Candidates among crystals of three elements for a required volume per atom

Which of 13 crystals of three elements has a volume per atom of 24.95 Å³, within 1.00 Å³? The volume per atom is calculated with SevenNet-l3i5+D3(BJ) in SevenNet 0.13.0, one candidate at a time. The mean atomic mass of each candidate is already known and is listed below.

| candidate | mean atomic mass (u) |
|---|---|
| CaZrO3 (cubic perovskite) | 36 |
| LiScSe2 (I4_1/amd) | 52 |
| ZnPbTe2 (P-4m2) | 132 |
| AlGaO3 (R-3) | 29 |
| Ga6TeSe5 (Cm) | 78 |
| ZrHfSe4 (Pmmn) | 98 |
| Mg3Se2S (I-4m2) | 44 |
| MgZn4O5 (R3m) | 37 |
| GaIn3Se4 (P3m1) | 91 |
| WTeSe (P-6m2) | 130 |
| HfSi5N8 (R-3m) | 31 |
| MgZn3S4 (Pm) | 44 |
| Mg2SbI (R3m) | 74 |

For crystals of three elements, a larger volume per atom has mostly been found together with a higher mean atomic mass in earlier results, and candidates are chosen on this basis.

The first candidate is ZnPbTe2, and its volume per atom comes out as 36.31 Å³.

The value exceeds the target. Next, Ga6TeSe5 is chosen for its lower mean atomic mass (78 u), and 25.61 Å³ is obtained.

This is the crystal that was sought, and the search ends after two runs.